A crystal with a volume per atom of 12.69 Å³, within a tolerance of 0.20 Å³, is sought among 8 crystals that contain strontium. Calculations are performed one crystal at a time, with LDA in SIESTA 5.4.2.

The mean atomic mass of each candidate is already known and is listed below.

```
candidate,structure,mean atomic mass (u)
BaSrTl4O4,P2/m,110.65
Sr2ZrNbO6,P4/mmm,45.54
SrGa2Pt3,P6/mmm,135.38
BaSrPb2O6,Imm2,73.53
SrRu2PbO6,Amm2,59.30
Sr2AlBiO6,Fm-3m,50.72
SrHfH6,C2/m,34.02
SrW2O6,C2/m,61.25
```

Among crystals that contain strontium, a higher mean atomic mass has mostly been found together with a larger volume per atom in earlier results, and the search is guided accordingly. SrGa2Pt3 was calculated first and yielded 17.73 Å³. To bring the value down, the search moved to a lower mean atomic mass: BaSrPb2O6, with 73.53 u, gave 15.17 Å³. As the last result is too high, Sr2ZrNbO6, with a lower mean atomic mass (45.54 u), was calculated next and gave 13.26 Å³. A linear estimate from the last two points places the target near a mean atomic mass of 37.19 u. The closest remaining candidate is SrHfH6, at 34.02 u, which yielded 8.21 Å³. The search was ended without a match. On the basis of the results so far and the rule that guided the search, the wanted crystal is expected to have a mean atomic mass between 34.02 u and 45.54 u, but none of the untried candidates falls in that range. The closest result was obtained for Sr2ZrNbO6, at 13.26 Å³.